Among 13 films that contain bromine, we seek an electron affinity of 4.49 eV, allowing a deviation of 0.10 eV. Calculations with PBEsol in GPAW proceed one candidate at a time.

Earlier calculations give the mean nearest-neighbour distance of each candidate, as the following table lists.

```json
[
  {"candidate": "RbZnBr3(10-10)", "crystal structure": "P6_3/mmc", "film": "6.4 Å", "mean nearest-neighbour distance (Å)": 2.7515},
  {"candidate": "Ge3Br(111)", "crystal structure": "–", "film": "10 Å, H-capped, Br at the surface", "mean nearest-neighbour distance (Å)": 2.3861},
  {"candidate": "Cs2PtBr6(110)", "crystal structure": "Fm-3m", "film": "15.0 Å", "mean nearest-neighbour distance (Å)": 2.7444},
  {"candidate": "AgBr(110)", "crystal structure": "–", "film": "14 Å, Ag at the surface", "mean nearest-neighbour distance (Å)": 2.7784},
  {"candidate": "TlSbPBr(11-20)", "crystal structure": "R3m", "film": "7.9 Å", "mean nearest-neighbour distance (Å)": 2.7159},
  {"candidate": "CsBrF(110)", "crystal structure": "I4/mmm", "film": "6.1 Å", "mean nearest-neighbour distance (Å)": 2.5688},
  {"candidate": "KBrO4(001)", "crystal structure": "I4_1/a", "film": "9.8 Å", "mean nearest-neighbour distance (Å)": 1.8462},
  {"candidate": "CuAgBrCl(11-20)", "crystal structure": "P3m1", "film": "4.0 Å", "mean nearest-neighbour distance (Å)": 2.2986},
  {"candidate": "NaBr(001)", "crystal structure": "rock salt", "film": "14.8 Å", "mean nearest-neighbour distance (Å)": 2.9371},
  {"candidate": "Si3Br(0001)", "crystal structure": "–", "film": "10 Å, H-capped, Br at the surface", "mean nearest-neighbour distance (Å)": 2.2884},
  {"candidate": "YTlBr4(010)", "crystal structure": "Cmmm", "film": "15.7 Å", "mean nearest-neighbour distance (Å)": 2.8334},
  {"candidate": "CuBr(110)", "crystal structure": "zinc blende", "film": "7.9 Å", "mean nearest-neighbour distance (Å)": 2.3875},
  {"candidate": "Sr2BrCl3(010)", "crystal structure": "–", "film": "13 Å, Br at the surface", "mean nearest-neighbour distance (Å)": 2.8676}
]
```

The choice of the next candidate follows a trend seen in earlier results for films that contain bromine: a larger mean nearest-neighbour distance mostly comes with a smaller electron affinity.

A first calculation, for CuBr(110), returns 4.20 eV. We are below the target and move to CuAgBrCl(11-20), whose mean nearest-neighbour distance of 2.2986 Å is smaller. This gives 3.64 eV. The rule of thumb fails for CuAgBrCl(11-20), whose result lies further from the target. The mean nearest-neighbour distance therefore does not determine everything, and we carry on. We are below the target and move to KBrO4(001), whose mean nearest-neighbour distance of 1.8462 Å is smaller. This gives 4.42 eV. This is the crystal the search looks for, and the search ends after three runs.